### Dependence of the mean nearest-neighbour distance of WMoS4 (single layer) on biaxial strain in its plane

For WMoS4 (single layer), the biaxial strain in its plane is varied until the mean nearest-neighbour distance is within 0.004 Å of 2.454 Å. All runs use Stillinger-Weber in LAMMPS. No runs are provided outside the set 0, +1.5, +3 and +6 %.

At +1.5 %, the first calculation yields 2.402 Å.

Value so far: too low. Physically, stretching a crystal usually moves its atoms apart. The search therefore moves to +6 %, with the result 2.454 Å. That lies within the tolerance, so no further runs are made.